**Screening crystals that contain vanadium by elastic constant C33**

Which of 10 crystals that contain vanadium had an elastic constant C33 of 823 GPa, within 20 GPa? We calculated one candidate after another with SevenNet-l3i5 in SevenNet 0.13.0. From earlier calculations, the candidates had the following values of volume per atom:

| candidate | structure | volume per atom (Å³) |
|---|---|---|
| TiVCN | P4/mmm | 9.355 |
| LaVSO2 | P4/mmm | 14.959 |
| TiV4CN4 | P3m1 | 8.946 |
| VSiC2 | P6_3mc | 10.834 |
| VCu2Ge | P4/mmm | 13.100 |
| VMn2 | P6_3/mmc | 11.609 |
| Ti3VCN3 | P4mm | 9.578 |
| HfVCN | P3m1 | 10.560 |
| Ta5VN6 | P-62m | 11.328 |
| HfVO4 | I4_1md | 11.562 |

The choice was guided by earlier results for crystals that contain vanadium: a larger volume per atom mostly went with a lower elastic constant C33.

The first candidate was VSiC2, with an elastic constant C33 of 323 GPa.

The result was below the target, so TiV4CN4 came next, at a smaller volume per atom of 8.946 Å³. It gave 830 GPa.

This crystal was the one sought, which ended the search.